## Solution sheet: transverse speed of sound of crystals that contain tin

The candidates are 15 crystals that contain tin. The goal is a transverse speed of sound of 2.76 km/s, within 0.10 km/s. We calculate the transverse speed of sound of one candidate after another, with SevenNet-0 in SevenNet.

The mean nearest-neighbour distance of every candidate is known from earlier calculations. Here they are.

| candidate | structure | mean nearest-neighbour distance (Å) |
|---|---|---|
| BaScNbSnO6 | R3m | 2.14 |
| Cu2AuPd6Sn3 | Pmmm | 2.77 |
| Ti6AlSn | P-6m2 | 2.87 |
| Sn6Te5Se | C2/m | 3.11 |
| BaSrHfSnO6 | P2/m | 2.23 |
| MgSiSnO5 | Amm2 | 1.89 |
| MgSn3 | Cmmm | 3.30 |
| Zr10Al3Sn3 | P-62m | 2.87 |
| Ba2TaSnO6 | Fm-3m | 2.24 |
| Cu5Au5Sn2 | P2 | 2.75 |
| VSn3TeS7 | R3m | 2.51 |
| SnO2 | P4_2/mnm | 2.09 |
| SnPb3Te3Se | P4/mmm | 3.17 |
| In2Cd3SnO8 | Cm | 2.13 |
| ZnSnTeSe | R3m | 2.73 |

The rule for crystals that contain tin is simple. A larger mean nearest-neighbour distance mostly comes with a lower transverse speed of sound. So mean nearest-neighbour distance guides the search. SnO2 is calculated first. Its transverse speed of sound is 3.42 km/s. Above the target. The next candidate, VSn3TeS7, has a larger mean nearest-neighbour distance of 2.51 Å. It gives 1.80 km/s. From the last two results, a straight line points to a mean nearest-neighbour distance near 2.26 Å. Ba2TaSnO6 is nearest among the rest, at 2.24 Å. It gives 2.76 km/s. So this is the crystal we wanted. It meets 2.76 km/s.